## Matching a chosen bulk modulus within a set of crystals that contain hafnium

We want to find, among 14 crystals that contain hafnium, one with a bulk modulus of 121.6 GPa give or take 6.0 GPa. Each candidate is calculated in turn using UPET with PET-OMat-S.

For reference, the candidates and their formation energies from earlier calculations are:

```json
[
  {"candidate": "HfTi2V2N5", "structure": "R-3m", "formation energy (eV/atom)": -1.461},
  {"candidate": "Hf3Nb2C2N3", "structure": "Imm2", "formation energy (eV/atom)": -1.229},
  {"candidate": "HfAgGe", "structure": "I4/mmm", "formation energy (eV/atom)": -0.354},
  {"candidate": "ZrHf5N6", "structure": "P2/m", "formation energy (eV/atom)": -1.812},
  {"candidate": "Hf2Co4Si3Ge", "structure": "Amm2", "formation energy (eV/atom)": -0.666},
  {"candidate": "ZrHfTi2Si6Ge2", "structure": "C2", "formation energy (eV/atom)": -0.471},
  {"candidate": "HfVAsP", "structure": "Imm2", "formation energy (eV/atom)": -0.724},
  {"candidate": "HfNb6N7", "structure": "R-3m", "formation energy (eV/atom)": -1.043},
  {"candidate": "ZrHfSi3Ge", "structure": "Cm", "formation energy (eV/atom)": -0.573},
  {"candidate": "HfTi5Cr2N8", "structure": "I4/mmm", "formation energy (eV/atom)": -1.436},
  {"candidate": "Hf5NbC3", "structure": "P31m", "formation energy (eV/atom)": -0.658},
  {"candidate": "HfW5Si9", "structure": "Fmm2", "formation energy (eV/atom)": -0.216},
  {"candidate": "HfVN2", "structure": "P4/mmm", "formation energy (eV/atom)": -1.376},
  {"candidate": "CaHfMn4Si4", "structure": "C2/m", "formation energy (eV/atom)": -0.500}
]
```

Previous results for crystals that contain hafnium show bulk modulus mostly decreasing as formation energy increases, so the candidates are chosen with that in mind.

For HfTi2V2N5, the first candidate, we get 246.6 GPa.

Above target. Going to a higher formation energy, we calculate ZrHfTi2Si6Ge2 (-0.471 eV/atom) and get 123.6 GPa.

The result lies within the tolerance, which makes this crystal the answer.